We determine the biaxial strain in the (110) plane at which the density of TiCu (P4/nmm) reaches 6.66 g/cm³ within 0.03 g/cm³, using HSE06 calculations in the unnamed code. Runs are available at -3, -1.5, 0, +1.5 and +3 % and at no intermediate values.

At +1.5 %, the initial calculation yields 6.36 g/cm³.

Physical reasoning sets the next step: stretching a crystal usually lowers its density. As the value is too low, the search continues at -1.5 % and obtains 6.64 g/cm³. This value is within the tolerance, and the search stops here after two runs.